We go through 9 crystals of two elements one at a time, computing the density with PBEsol in SIESTA, until one lands within 0.3 g/cm³ of 9.9 g/cm³. The mean atomic mass is already known for every candidate:

```
candidate         mean atomic mass (u)
TiZn (CsCl type)                  56.6
SrLa (P4/mmm)                    113.3
Fe5Co3 (Im-3m)                    57.0
Nb3Au (Pm-3n)                    118.9
SiGe (P-3m1)                      50.4
Ba2Mg (I4/mcm)                    99.7
Ag5As (R32)                      102.4
AgS (I4_1/acd)                    70.0
PtBi2 (Pa-3)                     204.3
```

Among crystals of two elements, a higher mean atomic mass mostly goes with a higher density, according to earlier results. The search uses this to pick candidates. SiGe goes first, with a density of 3.9 g/cm³. That is too low, so we move to a crystal with a higher mean atomic mass: Nb3Au, at 118.9 u. It gives 11.3 g/cm³. The linear estimate from the last two results points to a mean atomic mass near 105.9 u. The closest remaining candidate is Ag5As, at 102.4 u. Result: 9.9 g/cm³. The result meets the target of 9.9 g/cm³, so this crystal is the answer.